**A search for a set band gap across crystals that contain sodium**

Among 11 crystals that contain sodium, we look for one whose band gap equals 1.869 eV within 0.200 eV. FLEUR MaX-R8.1 calculates the band gap at the WC level for one candidate at a time. The structures are relaxed with PBEsol first and then used as they are. The table below lists the known mean atomic mass of each candidate.

| candidate | mean atomic mass (u) |
|---|---|
| Na3LiH4 (Pm-3m) | 9.99 |
| NaCuSe (P4/nmm) | 55.17 |
| KNaF2 (R-3m) | 25.02 |
| NaGe3 (Cu3Au type) | 60.22 |
| Na8SeS3 (Pm-3m) | 29.92 |
| NaNbO3 (Amm2) | 32.78 |
| Na2BrF (P4/mmm) | 36.22 |
| NaLiH2 (P4/mmm) | 7.99 |
| NaZnGe (P4/nmm) | 53.67 |
| NaLiAg2Cl4 (Pmm2) | 48.43 |
| Na2S (antifluorite) | 26.01 |

For crystals that contain sodium, earlier results link a higher mean atomic mass to a smaller band gap in most cases, and the search follows this trend. Starting with NaGe3, we obtain 0.000 eV. The result falls short of the target. We move to a lower mean atomic mass and take NaLiAg2Cl4 (48.43 u), which yields 1.892 eV. This crystal fits the target of 1.869 eV, and the search stops here.